We want to find the biaxial strain in the (001) plane at which the density of NbN (I4_1md) reaches 8.046 g/cm³, within 0.010 g/cm³. To answer this, we run CHGNet 0.3.0+D3(BJ) calculations in the chgnet package. Only the following settings can be computed: -2.4, -1.2, 0, +1.2 and +2.4 %.

We begin at 0 %, which gives 8.169 g/cm³. We know that stretching a crystal usually lowers its density. With the current value too high, this points to +1.2 % as the next setting, and the run there gives 8.120 g/cm³. A linear estimate from the last two runs points to about +3.0 %. The nearest setting we can use is +2.4 %, and it gives 8.050 g/cm³. The result is within the tolerance of the target value, so no further runs are needed. In total the search took three runs.

The table below lists all the runs described above, in the order in which they were carried out.

| strain (%) | density (g/cm³) |
|---|---|
| 0 | 8.169 |
| 1.2 | 8.120 |
| 2.4 | 8.050 |